This brief looks for the thickness of a film with (11-20) faces at which Cd2PCl (R3m) has a band gap of 1.188 eV, to within 0.050 eV. The calculations use r2SCAN+D4 and are run with the unnamed code. For reference, the available settings are 4.3, 6.5, 8.6 and 10.8 Å, and no others.

The search starts at 6.5 Å, with a result of 1.703 eV.
Since the result is too high and the direction is not yet known, the next run is at 8.6 Å. It yields 1.304 eV.
That was a step in the right direction, though too short. At 10.8 Å, further along, the result is 1.155 eV.
That is close enough to the target of 1.188 eV, and the search stops here.